**How the biaxial strain in the (100) plane must be set to reach the wanted density in ZrAg5Sn2 (Pmm2)**

We seek the biaxial strain in the (100) plane at which ZrAg5Sn2 (Pmm2) has a density of 9.454 g/cm³ (tolerance 0.020 g/cm³). The density is calculated with PBEsol, using VASP 6.6.1. We may carry out runs at -2, -1, 0, +1 and +2 % and at no intermediate or additional settings.

Run 1 at 0 %: 9.569 g/cm³. The value so far is too high. Since stretching a crystal usually lowers its density, the next setting to try is +1 %, which gives 9.465 g/cm³. That is close enough to the target, so we stop here.